Here the biaxial strain in the (010) plane is varied until the minimum direct gap of ZrO2 (Pca2_1) lies within 0.010 eV of 4.576 eV. Every run uses r2SCAN and the program VASP 6.6.1. It should be borne in mind that the computations are limited to -3, -1.5, 0, +1.5 and +3 %.

At +1.5 % the calculation gives 4.440 eV. Since the result is too low and its trend is not yet known, a second calculation is carried out at −1.5 %, giving 4.573 eV. The value is now close enough to 4.576 eV, and no further runs are needed.